Finding a crystal with a wanted density among crystals of two elements

A density of 4.350 g/cm³, within 0.400 g/cm³, is wanted from one of 11 crystals of two elements. Calculations with PBEsol in VASP test the candidates one after another.

We already have the mean atomic mass for all candidates. The table lists it.

```
candidate           mean atomic mass (u)
HfO2 (I-42d)                       70.16
Si5Ge11 (Cm)                       58.71
GeI2 (CdI2 type)                  108.81
FeAu (R-3m)                       126.41
LaZn2 (Imma)                       89.89
NbCu (rock salt)                   78.23
PbO2 (I4_1/amd)                    79.73
ScAu3 (Fm-3m)                     158.97
Ti3Cd (Cu3Au type)                 64.00
TiSi3 (Fm-3m)                      33.03
Fe2Ge (P6/mmm)                     61.44
```

A guide for crystals of two elements: when the mean atomic mass is higher, the density is mostly higher. Earlier results show this.

1. NbCu is tried first. Its density is 8.028 g/cm³.
2. That is too high. So we take a crystal with a lower mean atomic mass: TiSi3, at 33.03 u. It gives 3.746 g/cm³.
3. The value is too low. Next comes Si5Ge11, whose mean atomic mass is higher, at 58.71 u. It gives 4.475 g/cm³.

So this crystal is the one. The search took three runs.